**Minimum direct gap of Hf2SiSnO8 (I-4m2) as a function of biaxial strain in the (110) plane**

Hf2SiSnO8 (I-4m2): the biaxial strain in the (110) plane that gives a minimum direct gap of 3.87 eV within 0.02 eV is sought. Each run uses PBEsol in VASP 6.6.1. The available settings are -4.5, -3, -1.5 and 0 %, and no others can be run.

At 0 % the result is 3.47 eV. Too low on the first run, which already used an extreme setting. The search can only continue on the opposite side. −3 % gives 3.75 eV. A straight line through the last two runs reaches the target near −4.3 %. Nearest available setting −4.5 % gives 3.86 eV. Close enough to the target of 3.87 eV. Search finished.